Calculations with PET-MAD-S 1.6 in UPET 0.3.1 serve to find the strain along [100] under uniaxial stress at which the volume per atom of Bi2SeO2 (I4/mmm) equals 18.51 Å³ within 0.01 Å³. Calculations are available only at -1.5, -0.75, 0, +0.75 and +1.5 %.

Starting at +1.5 %, the result is 18.67 Å³. Since stretching a crystal usually gives it more volume and the present value is too high, 0 % is the natural next setting. It yields 18.56 Å³. By a linear estimate from the last two runs, the target lies at about -0.68 %. The nearest setting, -0.75 %, yields 18.51 Å³. The search thus ends after three runs, the target of 18.51 Å³ being met within the tolerance.